Identifying a crystal of suitable electron affinity among films with (11-20) faces

The task is to identify which of 8 films with (11-20) faces reaches an electron affinity of 2.5 eV within 0.1 eV. Calculations with PBE in VASP 6.6.1 treat one candidate at a time. All calculations start from structures relaxed beforehand with PBEsol.

Earlier calculations give the band gap of each candidate, listed in the following table.

```
candidate        crystal structure             film  band gap (eV)
AgHF2(11-20)                  R-3m            5.6 Å            2.0
HgSe(11-20)               wurtzite            6.5 Å            1.1
ZnSiN2(11-20)                  R3m            7.6 Å            1.2
Si2Ge3Sn(11-20)               P3m1  6.1 Å, H-capped            1.5
AlBN2(11-20)                  P3m1            7.1 Å            2.4
Hg2TeS(11-20)                  R3m            6.6 Å            0.8
Ge2Sn(11-20)                  P3m1  4.2 Å, H-capped            1.6
GaIn2As3(11-20)               P3m1            8.4 Å            1.0
```

Within films with (11-20) faces, earlier results link a larger band gap to a smaller value of electron affinity in most cases. The candidates are chosen accordingly. The first candidate is Si2Ge3Sn(11-20), with an electron affinity of 3.2 eV. Too high a value calls for a larger band gap, so AgHF2(11-20) (2.0 eV) follows. It gives 3.8 eV. The calculation for AgHF2(11-20) did not bring the result closer to the target, which shows that factors other than the band gap play a part. The search goes on. Because the result is too high, AlBN2(11-20) is calculated next. Its band gap of 2.4 eV is larger, and it yields 2.5 eV. This is the crystal that was looked for, and the search ends.